Among 10 crystals of space group Pmn2_1, we want one with a minimum direct gap of 4.68 eV, give or take 0.20 eV. The calculations use GLLB-SC in GPAW 26.7.0 and treat one candidate per run. The geometries used here come from an earlier relaxation with r2SCAN.

The table below lists the mean atomic mass of each candidate, which is already known.

```
candidate,mean atomic mass (u)
InAlN2,42.5
In2AsP,83.9
CdAg2GeS4,66.1
GaAlN2,31.2
Cd2TeSe,107.8
Pb2SeS,131.4
Si3Sn,50.7
CdCu2GeS4,55.0
CdHgS2,94.3
AlBN2,16.5
```

The search is guided by a trend seen in earlier results for crystals of space group Pmn2_1. Those with a higher mean atomic mass mostly have a smaller minimum direct gap. We start with Pb2SeS, which gives 1.08 eV. That is too low, so the next candidate has a lower mean atomic mass: In2AsP, with 83.9 u. It gives 0.60 eV. Against the rule of thumb, In2AsP takes us further from the target. Clearly other factors matter besides the mean atomic mass, so the search continues. Since the value is too low, we pick AlBN2, whose mean atomic mass is lower at 16.5 u. The calculation gives 7.13 eV. From a straight line through the last two points, the target should lie near a mean atomic mass of 41.8 u. Among the remaining candidates, InAlN2 (42.5 u) is closest, and it yields 2.18 eV. A linear estimate based on the last two results points to a mean atomic mass of about 29.4 u. The nearest candidate still available is GaAlN2, with 31.2 u. It gives 4.65 eV. That settles it after five runs: this crystal is the one we were looking for.